**Setting the density of ZrTi3Nb2N6 (P4/mmm) by adjustment of the strain along [100] under uniaxial stress**

We seek the strain along [100] under uniaxial stress at which ZrTi3Nb2N6 (P4/mmm) attains a density of 6.568 g/cm³, within 0.007 g/cm³, using r2SCAN calculations in VASP 6.6.1. Calculations are, however, available only at 0, +1.5, +3 and +4.5 %, so the answer must be drawn from these settings alone.

Starting at 0 %, one obtains 6.700 g/cm³. +3 % is the setting taken next. The reasoning is straightforward: the value is at present too high, and stretching a crystal usually lowers its density. At +3 % the calculation gives 6.610 g/cm³. A straight line through the last two runs reaches the target at about +4.4 %. The nearest available setting is +4.5 %, which gives 6.566 g/cm³. The target of 6.568 g/cm³ is thereby met to within the tolerance, and the search stops here.